**Dependence of the uniaxial stress of LaP (rock salt) on strain along [001] under uniaxial stress**

For LaP (rock salt), the strain along [001] under uniaxial stress yielding a uniaxial stress of 1.0 GPa to within 0.2 GPa is sought. r2SCAN calculations with VASP are used for this purpose. Runs could be performed at -1.5, -0.75, +0.75 and +1.5 % only.

The first run, at +1.5 %, gives 2.2 GPa. The current value was too high. Given that more stretching needs more tensile stress, a run at −0.75 % was carried out, and −1.2 GPa was found.

From a straight line through the two most recent results, the target is expected at about +0.71 %. At +0.75 %, the nearest available setting, 1.1 GPa is obtained. The tolerance is therefore satisfied, and the search was completed after three runs.